### Searching sheets that contain lead for a wanted energy above the bulk

Problem: which of 9 sheets that contain lead has an energy above the bulk of 0.40 J/m², within 0.02 J/m²? The energy above the bulk is calculated with r2SCAN+rVV10 in the unnamed plane-wave code, one candidate at a time.

Known layer spacings of the candidates, from earlier calculations, are listed below.

| candidate | form | layer spacing (Å) |
|---|---|---|
| PbBr2 | 4 layers | 6.261 |
| PbI2 | 2 layers | 7.081 |
| SnPb3O4 | 2 layers | 5.074 |
| SnPbTeSe2 | 3 layers | 10.120 |
| SiPbTeC | 2 layers | 8.440 |
| ZnPbO2 | 4 layers | 4.351 |
| PbBi2Te4 | 2 layers | 14.285 |
| PbSeO3 | 2 layers | 4.221 |
| PbSnS2 | 3 layers | 5.849 |

Earlier results for sheets that contain lead show that those with a larger layer spacing mostly have a lower energy above the bulk. This guides the choice of the next candidate. For PbSeO3, the first candidate, the calculation gives 0.90 J/m². Too high. Next is SnPbTeSe2, chosen for its larger layer spacing of 10.120 Å, and it gives 0.39 J/m². Match found. The search is complete after two runs.